Among 9 films with (100) faces, one with a net spin moment per atom within 0.08 μB of 1.16 μB is sought. Calculations with PBEsol in Quantum ESPRESSO are run for one candidate at a time.

Earlier calculations give the mean nearest-neighbour distance for every candidate, as listed here.

```
candidate,crystal structure,film,mean nearest-neighbour distance (Å)
MnFe3Co(100),–,"11 Å, Mn at the surface",2.4076
MnSeO3(100),Pnma,6.0 Å,1.7950
TiCrO4(100),Cmmm,12.7 Å,1.8323
MnCoAs(100),P4/nmm,9.0 Å,2.3569
MoO2(100),rutile,6.9 Å,1.9181
SrFePdGe2(100),I-4m2,4.2 Å,2.5360
VGeO4(100),Cmmm,12.7 Å,1.8278
Li2CrF6(100),P4_2/mnm,6.9 Å,1.7929
Mn2FeSn(100),Ama2,4.2 Å,2.5209
```

The choice of candidates follows a pattern seen in earlier results for films with (100) faces: a larger mean nearest-neighbour distance mostly comes with a larger net spin moment per atom.

Starting with MnFe3Co(100), the calculation gives 2.51 μB. The result exceeds the target. Moving to a smaller mean nearest-neighbour distance, the next candidate is Li2CrF6(100) (1.7929 Å), which gives 0.22 μB. The result falls short of the target. Moving to a larger mean nearest-neighbour distance, the next candidate is MnCoAs(100) (2.3569 Å), which gives 1.06 μB. Outcome of the search: no match. From the guiding rule and the results so far, the mean nearest-neighbour distance sought is between 2.3569 Å and 2.4076 Å. Among the candidates that remain untried, none has a value in this range. Of all the computed crystals, MnCoAs(100) came closest, at 1.06 μB.